This section records a search among 11 crystals of three elements for one with a density of 7.9 g/cm³, within 0.4 g/cm³. Each candidate was calculated in turn with PBEsol in VASP. The table below gives the known mean atomic mass of every candidate.

| candidate | structure | mean atomic mass (u) |
|---|---|---|
| SrCaH4 | Pmn2_1 | 22 |
| Pb4SeS3 | Cmmm | 125 |
| Ga3InO6 | R-3 | 42 |
| Ta2WN3 | P3 | 98 |
| CaLaCd4 | F-43m | 105 |
| LiLa3In4 | I4mm | 110 |
| Na2CO3 | C2/m | 18 |
| AlIn4N5 | R-3m | 56 |
| MnNi2Hg | Heusler | 93 |
| AlGa7P8 | P3m1 | 48 |
| CoCu2Sn | Heusler | 76 |

Among crystals of three elements, earlier results show that those with a higher mean atomic mass mostly have a higher density. I used this to guide the choice.

The first candidate is Ta2WN3, and its density comes out as 14.7 g/cm³.

That is too high, so I turned next to a crystal with a lower mean atomic mass: SrCaH4, whose mean atomic mass is 22 u. It gives 2.8 g/cm³.

The linear estimate from the last two results is a mean atomic mass of about 55 u. Among the remaining crystals, AlIn4N5 with 56 u is nearest, and its result is 7.9 g/cm³.

I stopped at AlIn4N5, which gives 7.9 g/cm³ and so meets the target.